**Worked example: which of the crystals that contain aluminium has the wanted band gap**

Problem: which of 10 crystals that contain aluminium has a band gap of 1.5 eV, within 0.1 eV? We calculate the band gap one candidate at a time, with HSE06@PBE in GPAW 26.7.0. Before these calculations, all structures had been relaxed with PBE. The mean atomic mass of each candidate is already known. It is listed below.

| candidate | structure | mean atomic mass (u) |
|---|---|---|
| Al2BAs2P | Imm2 | 41 |
| Al2GaSbN2 | P2_1 | 46 |
| LiAlF4 | R-3m | 18 |
| AlIn5P6 | Cm | 66 |
| Al3Ga2InN6 | P1 | 35 |
| Al6SbP5 | Pmm2 | 37 |
| YAlN2 | R-3m | 36 |
| Al2Ga2InP5 | Cm | 46 |
| Al2In2Sb3As | Fmm2 | 90 |
| ZrAlIn2BO6 | R3m | 41 |

For crystals that contain aluminium, earlier results link the mean atomic mass to the band gap. A higher mean atomic mass mostly comes with a smaller band gap. The search follows this trend.

A first calculation for ZrAlIn2BO6 yields a band gap of 3.3 eV. This is too high. So we choose a crystal with a higher mean atomic mass: AlIn5P6, with 66 u. It gives 1.5 eV. This is within the tolerance. So this crystal is the one we were looking for.